The task: among 10 crystals of space group I4/mmm, find a crystal with a volume per atom of 11.4 Å³, within 0.7 Å³. VASP 6.6.1 with PBE calculates one candidate after another.

We start from the mean atomic mass of each candidate, which the table gives:

```
candidate,mean atomic mass (u)
Rh,102.9
RbGe4N2,57.7
KCaZn4,56.8
CsI2,128.9
NaB12,11.7
HfO3,56.6
Al4Fe3Co,41.8
CaB2,20.6
SnH2Br2,56.1
Li2GeN,25.1
```

To choose among the candidates, the search uses what earlier results show for crystals of space group I4/mmm, namely that a higher mean atomic mass mostly comes with a larger volume per atom. A first calculation for SnH2Br2 yields 18.9 Å³. Since the value is too high, we choose Al4Fe3Co, with a lower mean atomic mass of 41.8 u. The calculation gives 11.8 Å³. The crystal thus fulfils the condition, and the search ends after two runs.